Target: an effective hole mass of 0.165 mₑ, within 0.040 mₑ, among 14 crystals of three elements. Each candidate is calculated separately with PBE+D3(BJ) in Quantum ESPRESSO. The crystal structures were relaxed beforehand with PBE. Table: minimum direct gap of the candidates, from earlier calculations.

| candidate | minimum direct gap (eV) |
|---|---|
| Al5P4N (Imm2) | 0.610 |
| GaInP2 (P3m1) | 0.649 |
| Al2GaN3 (Immm) | 2.634 |
| Na3BrCl2 (P-6m2) | 3.889 |
| MgZnSe2 (P3m1) | 1.546 |
| AlB5P6 (Cm) | 1.433 |
| Zn2TeSe (P3m1) | 0.441 |
| Al2AsP (R3m) | 2.084 |
| Si2CO6 (C2) | 6.139 |
| MgZnTe2 (P3m1) | 1.225 |
| ZnSiN2 (Pna2_1) | 3.465 |
| MgZnTe2 (P-4m2) | 1.473 |
| Al2BN3 (Immm) | 3.437 |
| MgZn6O7 (Imm2) | 0.912 |

The selection uses a trend seen in earlier results for crystals of three elements: a larger minimum direct gap mostly comes with a larger effective hole mass.

Run 1: MgZnTe2 (P3m1), effective hole mass 0.284 mₑ. Above target, so the next choice is GaInP2, with a smaller minimum direct gap of 0.649 eV. It yields 0.181 mₑ. With a deviation from 0.165 mₑ inside the tolerance, this crystal is the one sought.